**Search over biaxial strain in the (001) plane for a set minimum direct gap in Ti3SiO8 (P2/m)**

This entry looks for the biaxial strain in the (001) plane at which Ti3SiO8 (P2/m) has a minimum direct gap of 1.58 eV, within 0.01 eV. The runs use PBE in Quantum ESPRESSO 7.5. PBEsol was used for the preceding structure relaxation. The choice of setting is limited to -3.6, -2.4, -1.2 and 0 %.

The first run, at 0 %, gives 1.55 eV.

The first run sat at the edge of the available settings. It came out too low. Settings on only one side are left to try. The run with -2.4 % gives 1.67 eV.

One result at -2.4 % and one at 0 % lie on either side of the target. The next run is at -1.2 %, in between. It gives 1.58 eV.

That is within the allowed distance from 1.58 eV. The search is complete.